Let us find, among 9 crystals that contain scandium, one whose Drude plasma energy is 6.81 eV within 0.10 eV. We calculate the candidates one by one with PBEsol in FLEUR MaX-R8.1. We start from the Fermi velocity of the candidates, which earlier calculations provide:

| candidate | mean Fermi velocity (×10⁵ m/s) |
|---|---|
| ScS (rock salt) | 7.55 |
| ScCu (CsCl type) | 4.95 |
| ScAg (CsCl type) | 4.41 |
| ScSb (rock salt) | 6.91 |
| ScH2 (fluorite) | 5.66 |
| ScAl (CsCl type) | 4.49 |
| ScPt (CsCl type) | 7.68 |
| ScSe (rock salt) | 6.72 |
| MgSc (CsCl type) | 3.10 |

This trend holds for crystals that contain scandium in earlier results: a higher Fermi velocity mostly comes with a higher Drude plasma energy. It helps us decide which candidate to try.

1. We start with ScH2, which gives 4.80 eV.
2. Being below the target, the result points to a higher Fermi velocity. For ScPt (Fermi velocity 7.68 ×10⁵ m/s), the calculation gave 7.31 eV.
3. From the last two results, a straight line points to a Fermi velocity of about 7.28 ×10⁵ m/s. Among those left, ScS is closest with 7.55 ×10⁵ m/s. The calculation gives 6.81 eV.

This crystal meets the target, and we have found it after three runs.